Finding the strain along [010] under uniaxial stress at which Sr2CaTi3O9 (Cmmm) attains a chosen density

At what strain along [010] under uniaxial stress does Sr2CaTi3O9 (Cmmm) reach a density of 4.95 g/cm³, within 0.01 g/cm³? I addressed this with a series of LDA calculations in GPAW. Calculations can be carried out only at the following settings: -2, -1, 0, +1 and +2 %.

My first run used −1 % and gave a value of 4.92 g/cm³.
The value obtained so far was too low. Since stretching a crystal usually lowers its density, I chose −2 % as the next setting, which gave 4.95 g/cm³.
This lies within the tolerance around the target of 4.95 g/cm³, so I ended the search after two runs.